Our target is a density of states near the Fermi level of 0.9 states/eV per atom, within 0.1 states/eV per atom, among 8 crystals that contain germanium. The density of states near the Fermi level is calculated one crystal at a time with LDA in VASP. For the structures, we relied on a prior relaxation with rVV10. The mean atomic mass is already known for every candidate, as listed below.

| candidate | structure | mean atomic mass (u) |
|---|---|---|
| Ge2C3 | R-3m | 36.3 |
| GeSb2Se4 | R-3m | 90.3 |
| Sc2GeTe2Se2 | R3m | 82.2 |
| Ga2Ge2Te5 | P-3m1 | 102.5 |
| V2Ge2Te5 | P-3m1 | 98.3 |
| CuGeO2 | P4/nmm | 42.0 |
| Al2Ge2Se5 | P-3m1 | 66.0 |
| Al2Ge2S5 | P-3m1 | 39.9 |

Earlier results for crystals that contain germanium show that those with a higher mean atomic mass mostly have a higher density of states near the Fermi level. We use this to guide the choice. First up is Al2Ge2Se5, with a density of states near the Fermi level of 0.0 states/eV per atom. That is too low, so next we take a crystal with a higher mean atomic mass: V2Ge2Te5, whose mean atomic mass is 98.3 u. It gives 0.9 states/eV per atom. So this is the crystal we wanted, and the search ends here.